At which strain along [11-20] under uniaxial stress does the band gap of AlGa2N3 (P3m1) come to 3.675 eV, within a tolerance of 0.004 eV? Calculations with HSE06@PBE, carried out in GPAW, are used to answer this. The calculations were performed on crystal structures that had first been relaxed with PBEsol. Runs were possible at -3, -2, -1 and 0 % only, and the discussion below is confined to these settings.

A first run is made at 0 %, yielding 3.688 eV. With the initial run placed at the end of the range and its result lying above the target, every remaining candidate setting lies on a single side. Of these, -1 % is taken next, and it gives 3.666 eV. The results for the adjacent settings -1 % and 0 % bracket the target of 3.675 eV, and no setting lies between them. Since neither result is within the tolerance, the search concludes without success. The best available setting is -1 %, which gives 3.666 eV, while linear interpolation places the target at about -0.6 %.